Out of 12 crystals of the NiAs type, we want the one with a lattice parameter a of 3.793 Å, give or take 0.030 Å. Each candidate gets its own PBEsol run in GPAW 26.7.0.

We don't have to calculate the mean atomic mass. It's already known for every candidate:

```
candidate  mean atomic mass (u)
ZrGe                      81.93
FeAs                      65.38
LiAu                     101.95
SiSn                      73.40
FeSb                      88.80
FeP                       43.41
MnBi                     131.96
ZnS                       48.72
InN                       64.41
TiSb                      84.81
ScAs                      59.94
MnAs                      64.93
```

Earlier results for crystals of the NiAs type show a pattern. Those with a higher mean atomic mass mostly have a larger lattice parameter a. We use that to pick the next candidate. First candidate: TiSb. Result: 3.973 Å. The value is too high, so we move to a lower mean atomic mass. We take SiSn (73.40 u) and get 3.768 Å. This crystal fits. The search ends here.